This search looks for the share of Pt replaced by Pd that brings the lattice parameter a of Pt3SeS5 (single layer) to 6.1201 Å within 0.0020 Å. All runs use PBEsol in GPAW. Runs are possible only at the following settings: 0, 33.3, 66.7 and 100 %.

The first run, at 0 %, gives 6.1652 Å. Starting from an end setting gave a result that is too high. The search therefore proceeds in the one direction left open, to 66.7 %, where the result is 6.1349 Å. From the last two runs, a straight line puts the target at about 99 %. Closest to that is 100 %, with a result of 6.1192 Å. Being within the tolerance, this result concludes the search.